## Finding the biaxial strain in the (111) plane that gives ZrN (rock salt) the wanted maximum zone-centre phonon frequency without LO shift

This search concerns ZrN (rock salt). We want the biaxial strain in the (111) plane at which its maximum zone-centre phonon frequency without LO shift is 497.99 cm⁻¹, within 1.00 cm⁻¹. All runs use r2SCAN in VASP 6.6.1. You can run the calculation at -2.4, -1.6, -0.8 and 0 %, but at no other setting.

First we calculate at 0 %. This gives 488.47 cm⁻¹. The result of the first run, at an end setting, is too low. This leaves settings on one side only. So -1.6 % is the next choice. It gives 506.88 cm⁻¹.

A linear estimate from the last two runs gives about -0.83 %. The nearest setting available is -0.8 %. There we get 497.90 cm⁻¹. This lies within the tolerance. The search took three runs.

The table below lists all runs in the order in which they were made.

```
strain (%)	max. phonon at Γ, no LO shift (cm⁻¹)
0	488.47
-1.6	506.88
-0.8	497.90
```